A search of crystals that contain oxygen for a specified transverse speed of sound

Which of 13 crystals that contain oxygen has a transverse speed of sound of 2.635 km/s, within 0.090 km/s? We calculated the transverse speed of sound with MACE-MPA-0 in MACE 0.3.16, one candidate at a time.

The volume per atom of each candidate, known from earlier calculations, is listed in the following table.

| candidate | structure | volume per atom (Å³) |
|---|---|---|
| BaSr3I4O2 | Cm | 33.99 |
| Ba2TiRuO6 | Amm2 | 13.41 |
| Ni2CuO3 | Cmmm | 9.52 |
| SrGa2O4 | Cc | 15.14 |
| BaPO3 | P2_1/c | 18.26 |
| MgGa4CdO8 | F-43m | 11.35 |
| GaIn3Cd2O8 | R-3m | 13.79 |
| ZrSiO4 | Cmmm | 10.55 |
| La2AsO2 | I4/mmm | 20.59 |
| LaTiRu2O6 | R3 | 12.08 |
| LaYNb2O8 | P2 | 13.44 |
| ZrGe2SnO8 | P-1 | 10.40 |
| Li2ZnSi2O6 | P2 | 12.96 |

Earlier results for crystals that contain oxygen show that those with a larger volume per atom mostly have a lower transverse speed of sound. This trend was used to guide the choice among the candidates.

The search started with La2AsO2, whose transverse speed of sound comes out as 2.419 km/s.

To raise the result, we selected a crystal with a smaller volume per atom: BaPO3, at 18.26 Å³. Its calculation yields 1.999 km/s.

Contrary to the rule of thumb, the result for BaPO3 moved away from the target, indicating that the volume per atom is not the only factor. Since the result is too low, GaIn3Cd2O8, whose volume per atom is smaller at 13.79 Å³, was calculated next, giving 2.652 km/s.

The result lies within the tolerance, and this crystal is therefore the one sought.